Search for the shear strain between [001] and [010] at which TiCrN2 (P2/m) reaches a given mean nearest-neighbour distance

At which shear strain between [001] and [010] does the mean nearest-neighbour distance of TiCrN2 (P2/m) reach 2.0321 Å, within 0.0010 Å? Calculations with MACE-MPA-0 in MACE 0.3.16 answer this. The available settings are 0, +1.5, +3 and +4.5 %. Runs at other settings are not possible.

The search starts at 0 % with a result of 2.0349 Å. Result of the first run, at the edge of the range: too high. The search therefore moves to the only side left and runs +3 %, obtaining 2.0200 Å. The target lies between the results at 0 % and +3 %, so the next run is at +1.5 %, between them. It gives 2.0274 Å. Neither of the neighbouring settings 0 % and +1.5 % gives a result within the tolerance, although 2.0321 Å lies between their results. The nearer result is that of 0 %, 2.0349 Å. The target would be reached at about +0.6 % on a straight line between them.